The aim here is to find the shear strain between [100] and [010] at which the mean nearest-neighbour distance of WMo2N3 (C2/m) reaches 2.1190 Å within 0.0020 Å, using PBEsol calculations in VASP. Runs are available at 0, +1.8, +3.6 and +5.4 % and at no other settings, which means the setting in question can only be one of these.

The first run, at 0 %, gives 2.1572 Å.

The first run sat at one end of the available settings, and its value came out too high. That left settings on one side only, so the search moved to +1.8 %, which gave 2.1469 Å.

Drawing a straight line through the two most recent points puts the target at roughly +6.7 %, and the run at +5.4 %, the nearest available setting, yields 2.1178 Å.

The result is within the tolerance of the target, which concludes the search.